Calculations with SevenNet-l3i5+D3(BJ) in SevenNet were made to find at which biaxial strain in the (001) plane the density of TaNbO5 (Pmm2) would come to 6.70 g/cm³, with a tolerance of 0.01 g/cm³. No settings other than -1, 0, +1 and +2 % could be used for the runs.

Starting at 0 %, the calculation gave 6.61 g/cm³.

So far the result had been too low. It is known that stretching a crystal usually lowers its density. The search therefore moved to -1 %, and this gave 6.70 g/cm³.

Since the value was within the tolerance, the search concluded, having required two runs in all.